### Finding a crystal with a given density of states near the Fermi level among crystals of space group I4mm

The task: find one of 10 crystals of space group I4mm whose density of states near the Fermi level is 0.33 states/eV per atom, within 0.01 states/eV per atom. We calculate candidates one by one with revPBE in SIESTA 5.4.2.

The table gives the known mean atomic mass of each candidate.

```
candidate,mean atomic mass (u)
LaNiPtSi2,90
VMoO5,32
SrZnOsO4,58
LuNiPtSi2,97
TaNbSe5,96
NbMoO5,38
TaNbS5,62
CoPdPt2Si2Ge2,95
SrTaZnO4,57
VWO5,45
```

Among crystals of space group I4mm, a higher mean atomic mass mostly goes with a higher density of states near the Fermi level, as earlier results show. This guides our next pick.

1. Candidate one is SrZnOsO4. The calculation gives 0.43 states/eV per atom.
2. We need a lower value, so we move to a lower mean atomic mass. VMoO5 has 32 u and gives 0.30 states/eV per atom.
3. We draw a straight line through the last two points. It predicts the target near a mean atomic mass of 38 u. The closest remaining candidate is NbMoO5 (38 u). Its result is 0.29 states/eV per atom.
4. NbMoO5 breaks the rule of thumb. Its result moves away from the target. The mean atomic mass alone does not decide. We continue. We need a higher value, so we move to a higher mean atomic mass. VWO5 has 45 u and gives 0.33 states/eV per atom.

This is within the tolerance of the target, and the search stops after four runs.